**Matching a wanted formation energy among crystals that contain scandium**

Which of 12 crystals that contain scandium has a formation energy of -1.45 eV/atom, give or take 0.07 eV/atom? To answer this, we calculate the formation energy of one candidate after another, using revPBE in SIESTA 5.4.2.

For every candidate the volume per atom is known from earlier calculations, and the table below summarises these values.

| candidate | volume per atom (Å³) |
|---|---|
| Sc2GaN3 (Cmc2_1) | 13.2 |
| ScAlGaInO6 (Cm) | 12.5 |
| ScGa2Ru (Heusler) | 16.1 |
| ScGa3O6 (R3) | 10.9 |
| ScGaO3 (cubic perovskite) | 13.8 |
| ScAlBi2O6 (P4/mmm) | 12.5 |
| ScTaO4 (Cmc2_1) | 13.3 |
| ScInN2 (P-4m2) | 15.7 |
| KScTeS (Pmm2) | 38.1 |
| ScGaN2 (P3m1) | 13.5 |
| YSc2N3 (P-3m1) | 12.8 |
| ScRuGe2 (Heusler) | 16.6 |

For crystals that contain scandium, earlier results suggest that a larger volume per atom mostly goes with a higher formation energy. This trend helps us decide which candidate to try next.

1. We begin the search with ScGa3O6, obtaining a formation energy of -2.07 eV/atom.
2. Because the value is below the target, we look for a larger volume per atom and take ScGa2Ru (16.1 Å³). Its result is -0.48 eV/atom.
3. From the last two results, a linear estimate gives a volume per atom of roughly 12.9 Å³. Among the candidates left, YSc2N3 is nearest with 12.8 Å³. The result is -1.88 eV/atom.
4. A straight line through the last two results puts the target at a volume per atom of about 13.8 Å³. Nearest remaining: ScGaO3 (13.8 Å³), which gives -1.49 eV/atom.

This is the crystal we wanted, found after four runs.